On the biaxial strain in the (001) plane required for a given volume per atom of Pd4Se (P-42_1c)

This section seeks the biaxial strain in the (001) plane that brings the volume per atom of Pd4Se (P-42_1c) to 15.473 Å³ within 0.010 Å³, using a series of PET-OMAD-S calculations in UPET. The set of settings at which calculations were possible is limited to -1, -0.5, 0, +0.5 and +1 %.

At −1 %, the initial run yields 15.272 Å³.

At this stage the result is too low. It is known that stretching a crystal usually gives it more volume, and the search therefore moves to 0 %. This setting gives 15.357 Å³.

A straight line through the last two results reaches the target at about +1.36 %. The nearest available setting is +1 %, which gives 15.470 Å³.

The result is therefore within the tolerance, and the search concludes.

For reference, the table below lists every run discussed so far, arranged in the order of execution.

| strain (%) | volume per atom (Å³) |
|---|---|
| −1 | 15.272 |
| 0 | 15.357 |
| 1 | 15.470 |